# Finding the biaxial strain in the (11-20) plane that gives SiC (R3m) the wanted in-plane stress

We want the biaxial strain in the (11-20) plane at which SiC (R3m) has an in-plane stress of -15.9 GPa, to within 2.0 GPa. To find it we run MACE-MPA-0 in MACE at several settings. Calculations can be done at -3, -1.5, +1.5 and +3 %, and at no other setting.

The first run, at +1.5 %, gives 7.4 GPa. Our last value was too high, and since more stretching needs more tensile stress, we know where to look next. The run at -3 % gives -17.0 GPa. That is close enough to -15.9 GPa to count, so the search ends after two runs. Interpolation between our runs puts the exact value of -15.9 GPa at roughly -2.80 %.